Locating a desired value of band gap among crystals of space group Pmm2

To find which of 12 crystals of space group Pmm2 reaches a band gap of 1.330 eV to within 0.100 eV, candidates were calculated in turn using HSEsol as implemented in VASP 6.6.1. The underlying structures are those obtained from an earlier relaxation with PBE.

For all candidates, the mean atomic mass is known beforehand, as shown below.

```
candidate	mean atomic mass (u)
CaTi2PbO6	43.90
BaCaTi2O6	36.91
Ta2S5	74.60
SrHgPI	111.52
AlInAsP	61.92
TiGe2SnO6	40.78
Sr2ScTaO6	49.71
BaCaHf2O6	63.04
SrHgPBr	99.77
YSc2InN4	43.71
BaMgTi2O6	35.34
ZrHf2GeO8	54.07
```

The choice was guided by earlier results for crystals of space group Pmm2, in which a higher mean atomic mass usually accompanied a smaller band gap. The first candidate is CaTi2PbO6, whose band gap comes out as 3.867 eV. The result lies above the target, and the search moves to a higher mean atomic mass. For SrHgPBr (99.77 u) the calculation yields 1.349 eV. This crystal is therefore the one that was sought, and the search ended there.